At which share of Si replaced by Sb does the lattice parameter b of TiPdPt2Si4 (Pm) come to 3.650 Å, within 0.008 Å? We answer this with LDA calculations in VASP. The available settings are 0, 6.25, 12.5 and 25 %. No others can be used.

First run: at 0 %, the value is 3.490 Å. An extreme setting was tried first. The value there is too low. Only one direction is left open. Setting 12.5 % is run next. It yields 3.558 Å. A straight line through the last two runs reaches the target at about 29.4 %. The nearest available setting is 25 %. It gives 3.645 Å. The target of 3.650 Å is met within the tolerance. The search stops here.